The elastic constant C12 of 12 crystals of the Cu3Au type is calculated one by one with PET-OMat-S in UPET until one comes within 6.00 GPa of 32.83 GPa. Earlier calculations provide the volume per atom for every candidate, as listed in the table.

```
candidate,volume per atom (Å³)
ThBi3,30.82
PtRu3,14.17
PdRh3,14.34
LaGa3,22.45
YNi3,14.22
TiNi3,11.67
Pd3Ge,15.18
Co3Mo,11.48
YPb3,29.39
La3Sn,32.04
FeAu3,16.84
NbCo3,12.10
```

Since earlier results for crystals of the Cu3Au type show that those with a larger volume per atom mostly have a lower elastic constant C12, the volume per atom of each candidate offered a guide to where its elastic constant C12 would lie.

1. FeAu3 is calculated first. Its elastic constant C12 is 127.82 GPa.
2. This is above the target, and YPb3 is chosen next for its larger volume per atom of 29.39 Å³. It yields 47.93 GPa.
3. The last two results, joined by a straight line, point to a volume per atom of about 31.76 Å³. Running La3Sn (32.04 Å³), the nearest remaining, gives 33.54 GPa.

This matches the target of 32.83 GPa, so the search stops with this crystal.